Screening crystals of space group P-6m2 for a target mean nearest-neighbour distance

The search looks among 11 crystals of space group P-6m2 for one with a mean nearest-neighbour distance of 2.438 Å, to within 0.030 Å. Candidates are calculated one after the other with r2SCAN in VASP 6.6.1. The candidates and their known mean atomic mass are as follows:

| candidate | mean atomic mass (u) |
|---|---|
| TiAl6Co | 33.59 |
| WBC | 68.89 |
| Cs3Ag3Bi2 | 142.54 |
| TiTa | 114.41 |
| HfCo6Si2Ge4 | 67.60 |
| Ti6AlSiC4 | 32.53 |
| PtRu7 | 112.82 |
| MgHfInC | 82.41 |
| Ta2NbCN2 | 82.47 |
| Pd8SiGe3 | 91.44 |
| InCuAg | 95.41 |

Among crystals of space group P-6m2, a higher mean atomic mass has mostly gone with a larger mean nearest-neighbour distance in earlier results, and the search uses this as a guide.

The search starts with TiTa, whose mean nearest-neighbour distance comes out as 2.895 Å. To bring the value down, a crystal with a lower mean atomic mass is chosen: WBC, at 68.89 u. It gives 1.935 Å. A linear estimate places the target at a mean atomic mass of about 92.74 u. The nearest candidate still available is Pd8SiGe3, with 91.44 u, and its result is 2.553 Å. By a linear estimate from the last two results, the target lies near a mean atomic mass of 87.24 u. The closest remaining candidate is Ta2NbCN2 (82.47 u), which gives 2.239 Å. The search ended without a match. Judging by the results so far and the rule that guided the search, the wanted crystal should have a mean atomic mass between 82.47 u and 91.44 u, but none of the untried candidates falls in that range. The closest result was that of Pd8SiGe3, at 2.553 Å.